The workflow varies the biaxial strain in the (001) plane for In4SeSO4 (Pmmm). It stops when the calculated mean nearest-neighbour distance is within 0.0020 Å of 2.2838 Å. All runs use PBEsol in VASP 6.6.1. Runs are possible only at the following settings: -1, 0, +1 and +2 %.

Run one uses 0 %. It yields 2.2572 Å.

The current value is too low. It is known that stretching a crystal usually moves its atoms apart. The search therefore moves to +2 %, which gives 2.2844 Å.

This value lies within the tolerance. The search is complete after two runs.

An interpolation between the runs puts the exact value of 2.2838 Å at about +1.96 %.